Which of these 11 crystals of space group Imma that contain oxygen comes to a density of 6.36 g/cm³ within 0.10 g/cm³? Candidates are taken one at a time, with PBEsol calculations in Quantum ESPRESSO 7.5. Below, for each candidate, is its mean atomic mass, which is known beforehand.

```json
[
  {"candidate": "BaLiCuO2", "mean atomic mass (u)": 48},
  {"candidate": "ZnAlInO4", "mean atomic mass (u)": 39},
  {"candidate": "MgAl2O4", "mean atomic mass (u)": 20},
  {"candidate": "SrHfO3", "mean atomic mass (u)": 63},
  {"candidate": "SrSnO3", "mean atomic mass (u)": 51},
  {"candidate": "ScAlO3", "mean atomic mass (u)": 24},
  {"candidate": "MgZnSnO4", "mean atomic mass (u)": 39},
  {"candidate": "Be4SO3", "mean atomic mass (u)": 15},
  {"candidate": "SrZrO3", "mean atomic mass (u)": 45},
  {"candidate": "Al2CdS2O2", "mean atomic mass (u)": 37},
  {"candidate": "LaGaO3", "mean atomic mass (u)": 51}
]
```

Among crystals of space group Imma that contain oxygen, a higher mean atomic mass has mostly gone with a higher density in earlier results. The search uses this as a guide.

A first run on Al2CdS2O2 returns a density of 4.39 g/cm³. That is too low, so a crystal with a higher mean atomic mass is next: SrSnO3, whose mean atomic mass is 51 u. It gives 6.38 g/cm³. This crystal is the one sought, and the search ends.